The density of CoPtO2 (R-3m) and the strain along [11-20] under uniaxial stress needed to reach a given value

Using PET-OMat-S in UPET, we search for the strain along [11-20] under uniaxial stress at which the density of CoPtO2 (R-3m) equals 11.40 g/cm³ to within 0.02 g/cm³. We should keep in mind that runs are possible only at -4.5, -3, -1.5 and 0 %.

The first run, at 0 %, gives 11.31 g/cm³. We know that stretching a crystal usually lowers its density. With the current value too low, this points us toward -1.5 %, and the run there gives 11.41 g/cm³.

The result therefore lies close enough to the target of 11.40 g/cm³, and we stop after two runs. By interpolation between the runs, we can place the exact value of 11.40 g/cm³ at roughly -1.35 %.